For YAsO4 (I4_1/amd), the volume per atom depends on the strain along [100] under uniaxial stress. We look for the setting that gives 13.70 Å³, within 0.01 Å³, using PBE in VASP. Only a fixed set of settings can be run: -0.8, 0, +0.8 and +1.6 %.

The search begins at 0 %, and this run gives 13.55 Å³. Here the result is too low. Since stretching a crystal usually gives it more volume, we can tell where to look rather than guess. The next run uses +1.6 %, and it yields 13.70 Å³. That is close enough to 13.70 Å³, and we can stop here.